**The density of BeS (zinc blende) as a function of share of S replaced by O**

At which share of S replaced by O does the density of BeS (zinc blende) reach 2.56 g/cm³, within 0.03 g/cm³? I answer this question with calculations using HSE06 in VASP. Calculations are available only at the following settings: 0, 25, 75 and 100 %.

A first calculation at 0 % yields 2.39 g/cm³.

I began at one end of the range of settings, and the result there was too low. All remaining candidates lie on the opposite side, so the second run uses 75 %. It gives 2.83 g/cm³.

From the last two runs, a linear estimate puts the target at roughly 29 %. At 25 %, the nearest available setting, the result is 2.54 g/cm³.

This meets the target of 2.56 g/cm³ within the tolerance, which concludes the search.